Finding the pressure at which SiGeO4 (P-6m2) reaches a chosen mean nearest-neighbour distance

Our question concerns SiGeO4 (P-6m2): for which pressure is its mean nearest-neighbour distance equal to 1.628 Å, within a tolerance of 0.002 Å? We answer it by calculation, using LAMMPS with rigid-ion Morse. It should be kept in mind that runs are possible at 0, 2, 4 and 8 GPa and at no other settings.

The first run, at 0 GPa, gives 1.635 Å.

The current value is too high. From physics we expect the following: pressure usually brings the atoms closer together. Following this, we continue with 2 GPa and obtain 1.627 Å.

The value agrees with the target of 1.628 Å within the tolerance, which concludes the search after two runs.

Interpolation between the runs places the exact value of 1.628 Å at about 1.75 GPa.